Searching crystals of space group C2/m for one with the wanted density of states near the Fermi level

To find which of 15 crystals of space group C2/m has a density of states near the Fermi level within 0.04 states/eV per atom of 1.34 states/eV per atom, I calculated the candidates in turn with PBEsol, using CP2K 2026.2. I should mention that the geometries were relaxed beforehand with r2SCAN. The mean atomic mass is already known for every candidate, and I list it below.

| candidate | mean atomic mass (u) |
|---|---|
| TiNbCN | 42 |
| Ag2Pt3 | 160 |
| NbRu4Mo | 99 |
| NbW2Mo3 | 125 |
| HfTa2NbC4 | 85 |
| TaNbC2 | 74 |
| Sr2HfRuO6 | 55 |
| Hf2Ta3 | 180 |
| Zr2HfCrN4 | 59 |
| Ti2W5 | 145 |
| Al5Ni | 32 |
| Ti2WMoC4 | 53 |
| Ta6Nb | 168 |
| Hf3Ta2N5 | 97 |
| Ti3Al2Ga | 45 |

For crystals of space group C2/m, previous results suggest that a higher mean atomic mass tends to mean a higher density of states near the Fermi level, and I picked candidates accordingly.

1. I began with Ti2WMoC4 and found a density of states near the Fermi level of 0.33 states/eV per atom.
2. Too low. Next I took Ta6Nb, whose mean atomic mass is higher (168 u), and got 1.35 states/eV per atom.

So this one fits, and I did not need to look further.